The aim is to find, among 14 crystals of space group P-6m2 that contain nitrogen, one with a mean nearest-neighbour distance of 1.922 Å, give or take 0.008 Å. Candidates are calculated one by one with LAK in VASP. For every candidate, the mean atomic mass is known in advance, as the table shows.

```
candidate  mean atomic mass (u)
HfMoN2                     75.6
V3MoN4                     38.1
InAlN2                     42.5
ZrHf5N6                    89.0
HfWN2                      97.6
W3MoN4                     87.9
VMoN2                      43.7
GaAlN2                     31.2
ZrTiN2                     41.8
HfTa2N3                    97.1
W5Mo2N7                    86.4
ZrTaN2                     75.0
W4MoN5                     90.1
HfTaN2                     96.9
```

Among crystals of space group P-6m2 that contain nitrogen, a higher mean atomic mass has mostly gone with a larger mean nearest-neighbour distance in earlier results. That is used here to pick candidates.

The first candidate is HfMoN2, with a mean nearest-neighbour distance of 2.221 Å. The result is above the target. Moving to a lower mean atomic mass, we try GaAlN2 (31.2 u), which gives 1.917 Å. This crystal meets the target, so the search is done.